For Al2CuAg (P4mm), the strain along [100] under uniaxial stress is varied until the volume per atom equals 15.52 Å³ within 0.01 Å³. Each run uses EAM in LAMMPS. Runs are possible only at the following settings: -3, -1.5, 0, +1.5 and +3 %.

The search starts at 0 %, which gives 15.64 Å³. −1.5 % is chosen next because the value so far is too high and stretching a crystal usually gives it more volume. It gives 15.58 Å³. Fitting a straight line to the last two results puts the target near −3.0 %. The run is made at −3 %, the nearest available setting, and gives 15.52 Å³. The value is within the tolerance. The search ends.

The table below lists all runs described above in the order in which they were carried out.

| strain (%) | volume per atom (Å³) |
|---|---|
| 0 | 15.64 |
| −1.5 | 15.58 |
| −3 | 15.52 |